# Finding the right density among crystals that contain sulfur

To find which of 9 crystals that contain sulfur reached a density of 5.34 g/cm³, within 0.07 g/cm³, candidates were calculated singly with HSE12s in the unnamed plane-wave code.

The known mean atomic mass of the candidates is shown in the following table.

```
candidate   structure  mean atomic mass (u)
GaCuTeS            Cc                 73.23
Ga2Cu2TeS3         C2                 61.29
AlGaW2S8           Cm                 60.07
In2SeS         P4/mmm                 85.17
Cu3AsSe3S         R3m                 66.82
VGeS4          I4_1md                 41.97
VS2            rutile                 38.35
GeS2           rutile                 45.58
RuS2           rutile                 55.06
```

This rule held for crystals that contain sulfur in earlier results: those with a higher mean atomic mass mostly had a higher density. It shaped the order of the search.

The calculation for In2SeS, the first candidate, gave 5.98 g/cm³.

With the result too high, the next pick was Cu3AsSe3S, whose mean atomic mass was lower at 66.82 u. It gave 5.31 g/cm³.

The match was close enough to 5.34 g/cm³, and the search among the crystals ended with this one.